For Se (C2/m), the lattice parameter b depends on the pressure. The aim is to find the setting that gives 3.704 Å within a tolerance of 0.006 Å, and PBEsol calculations in VASP are used for this. It is assumed that runs are possible at 0, 1.5, 3, 4.5 and 6 GPa and at no other settings.

The first run, at 0 GPa, gives 3.800 Å.
The next setting is fixed by the observation that pressure usually shortens the lattice parameters. As the present value is too high, the run is made at 3 GPa. It gives 3.737 Å.
The linear estimate from the last two runs is about 4.6 GPa. Since 4.5 GPa is the nearest available setting, it is chosen, and it gives 3.708 Å.
Since this lies within the tolerance, no further run is needed.